Here the question is which of 14 films that contain cadmium reaches an ionisation energy of 5.887 eV, give or take 0.050 eV. The ionisation energy is computed for one candidate at a time, with PBE in SIESTA 5.4.2.

From earlier calculations we already know the band gap of every candidate, as the following table shows.

\begin{tabular}{lrrr}
\hline
candidate & crystal structure & film & band gap (eV) \\
\hline
Cd2SeS(11-20) & R-3m & 7.9 Å & 0.315 \\
Cd7Se2S5(110) & – & 15 Å, Se at the surface & 1.431 \\
MgZn3CdGeO6(10-10) & – & 10 Å, Ge at the surface & 1.453 \\
ZnCdSeS(11-20) & P3m1 & 6.1 Å & 2.232 \\
ScInCdO4(11-20) & R3m & 5.2 Å & 1.242 \\
Mg3CdO4(010) & Cm & 5.1 Å & 1.899 \\
Mg4CdS5(11-20) & R3m & 4.1 Å & 3.364 \\
Zn4CdTe5(100) & I-4m2 & 4.4 Å & 2.392 \\
SrZnCdP2(0001) & – & 15 Å, Zn at the surface & 0.559 \\
Mg2ZnCdO4(010) & Amm2 & 12.0 Å & 1.074 \\
CdS(10-10) & wurtzite & 14.3 Å & 1.524 \\
CdZnS2(11-20) & R3m & 9.9 Å & 2.042 \\
Mg2CdO3(110) & I4/mmm & 4.4 Å & 1.422 \\
Cd7Te2S5(110) & – & 15 Å, Te at the surface & 0.872 \\
\hline
\end{tabular}

We can use a trend from earlier results for films that contain cadmium: those with a larger band gap mostly show a higher ionisation energy.

1. Cd7Te2S5(110) is the first candidate. Its result is 4.988 eV.
2. The result is too low. Going to a larger band gap leads us to ZnCdSeS(11-20) (band gap 2.232 eV), with a result of 5.960 eV.
3. We next take CdZnS2(11-20), whose band gap of 2.042 eV is closest to the linear estimate of 2.130 eV from the last two results. It gives 5.901 eV.

This crystal meets the target within the tolerance, and no further candidates need to be checked.